# Tuning Si3Sn (P-4m2) to a target in-plane stress by way of the biaxial strain in the (001) plane

This search looks for the biaxial strain in the (001) plane that brings the in-plane stress of Si3Sn (P-4m2) to -1.386 GPa, within 0.200 GPa, using GFN1-xTB in tblite. Runs are possible only at -1.6, -0.8, +0.8 and +1.6 %.

Run one is at +0.8 % and gives 0.739 GPa.

Next run: -0.8 %, chosen because the value is too high and more stretching needs more tensile stress. It gives -0.826 GPa.

The last two runs give a linear estimate of about -1.37 %. Nearest available: -1.6 %, with -1.730 GPa.

Neither -1.6 % nor -0.8 % is within the tolerance, although -1.386 GPa falls between their results and no available setting lies between them. Best: -1.6 %, -1.730 GPa. Interpolating linearly gives about -1.30 %.